# Strain along [001] under uniaxial stress and the uniaxial stress of Al4SbAs2P (Pmm2)

At which strain along [001] under uniaxial stress does the uniaxial stress of Al4SbAs2P (Pmm2) reach 0.345 GPa, within 0.060 GPa? Calculations with MACE-MPA-0 in MACE answer this question. Calculations can only be run at -1, -0.5, +0.5 and +1 %.

At +1 %, the first run gives 0.621 GPa. Because more stretching needs more tensile stress, a value that is too high calls for a move toward −0.5 %. The run there gives −0.300 GPa. From a linear estimate through the last two runs, the target lies at about +0.55 %. The closest setting, +0.5 %, gives 0.308 GPa. This lies within the tolerance, and the search ends here.

The table below gives every run in the order of execution.

```
strain (%)  uniaxial stress (GPa)
1                           0.621
−0.5                       −0.300
0.5                         0.308
```